### Search among crystals that contain tantalum for a target volume per atom

A volume per atom of 16.926 Å³, to within 0.300 Å³, is the aim of a search among 13 crystals that contain tantalum. Candidates are calculated one at a time with PET-MAD-S 1.6 in UPET.

Values of the mean atomic mass are known for all candidates and are summarised below.

```
candidate    structure  mean atomic mass (u)
TaW3Si8           Cmmm                 79.76
TiTaC2            Pmmn                 63.21
TaP              P-62m                105.96
TaNb5Bi6            Cm                158.28
ZrTa2Nb3N6        C2/m                 67.99
ScTaGa2As2        F222                 85.87
TaBO4         I4_1/amd                 42.63
TiTaAl4           Amm2                 56.12
TaAg3       Cu3Au type                126.14
Ta3NbC2           C2/m                109.96
Ta3VO10           Pmm2                 53.84
TaWN2            P-6m2                 98.20
TiTaGe2           P4mm                 93.52
```

Among crystals that contain tantalum, a larger volume per atom is mostly seen where the mean atomic mass is higher, according to earlier results. This guides the selection.

The first candidate is TaWN2, for which a volume per atom of 10.451 Å³ is obtained. The result falls short of the target, and a candidate with a higher mean atomic mass is therefore chosen, namely TaNb5Bi6 (158.28 u). It yields 23.006 Å³. With a straight line through the last two results, the target is placed at a mean atomic mass of about 129.19 u. Of the candidates left, TaAg3 is nearest, at 126.14 u, and the result is 17.213 Å³. The crystal sought is thus found after three runs.